We look for the biaxial strain in the (001) plane that brings the Fermi velocity of LuS (rock salt) to 9.40 ×10⁵ m/s, to within 0.02 ×10⁵ m/s, calculating with PBEsol in the unnamed code. Only the settings -0.75, 0, +0.75 and +1.5 % were available for the calculations.

Starting with 0 %, we get 9.55 ×10⁵ m/s. The value is above the target. With only one run we cannot tell which direction helps, so we try +0.75 % as well, which gives 9.39 ×10⁵ m/s. That is close enough to the target of 9.40 ×10⁵ m/s, and the search stops after two runs.